## Finding the right thickness of a film with (010) faces for a chosen work function in TiTa (Cmmm)

The goal is a work function of 4.773 eV for TiTa (Cmmm), give or take 0.006 eV. The question is what thickness of a film with (010) faces gets there. We use PBEsol calculations in Quantum ESPRESSO to find out. Runs were possible at a fixed set of settings only. These were 6.9, 9.2, 11.5 and 13.7 Å.

The first run is at 13.7 Å. It gives 4.656 eV. The first run sat at one end of the range of settings, and its value was too low. That leaves only settings on one side. The next run uses 11.5 Å. It gives 4.663 eV. This is closer, but not there yet. We push on to 9.2 Å and get 4.731 eV. Right direction, too small a step. At 6.9 Å, further on, the result is 4.777 eV. This is close enough to the target of 4.773 eV. The search stops after four runs.